Identification of a crystal with a specified density of states near the Fermi level among crystals that contain ruthenium

The search concerns which of 12 crystals that contain ruthenium has a density of states near the Fermi level of 0.51 states/eV per atom to within 0.03 states/eV per atom. Candidates are evaluated one by one using WC in GPAW. The crystal structures were not relaxed in these calculations but taken from a prior relaxation with r2SCAN. For every candidate, the mean atomic mass is already available and is listed below.

```
candidate    structure  mean atomic mass (u)
TaNbCo5Ru         Pmm2                    84
Al4CoPtRu2      P4/mmm                    71
TiTa4Ru5        P4/mmm                   128
TiRuBi2O6         C2/m                    66
Al4CuRu         P4/mmm                    45
Ni2PtRuSi4          Pm                    66
TiCo3Ru3Mo        P4mm                    78
Pd2Pt3RuSi3       Amm2                   109
SrCaRu2O6       P4/mmm                    43
Sr2TaRuO6       P4/mmm                    55
HfTiRu2N2           Pm                    76
BaRu2As2        I4/mmm                    98
```

The choice of candidates is guided by earlier results for crystals that contain ruthenium, in which those with a higher mean atomic mass mostly show a higher density of states near the Fermi level. Calculation of the first candidate, TaNbCo5Ru, gives 1.01 states/eV per atom. As the result is too high, SrCaRu2O6 is calculated next, its mean atomic mass of 43 u being lower. It yields 0.50 states/eV per atom. The target of 0.51 states/eV per atom is thus met by this crystal, and no further candidates were examined.